At what biaxial strain in the (001) plane does Hg2SO4 (P2/c) reach a density of 7.07 g/cm³, within 0.01 g/cm³? I worked it out with rev-vdW-DF2 calculations in VASP 6.6.1. My runs are limited to -3, -2, -1 and 0 %, with nothing in between.

I started at 0 % and got 6.92 g/cm³.
The current value is too low. I went to −2 % because stretching a crystal usually lowers its density, and that run returned 7.02 g/cm³.
Fitting a straight line to the last two points puts the target near −3.0 %, so I ran the closest available setting, −3 %, and got 7.07 g/cm³.
This is close enough to 7.07 g/cm³, so no further runs were needed.

To sum up, here is each run in the sequence I carried them out:

```
strain (%),density (g/cm³)
0,6.92
-2,7.02
-3,7.07
```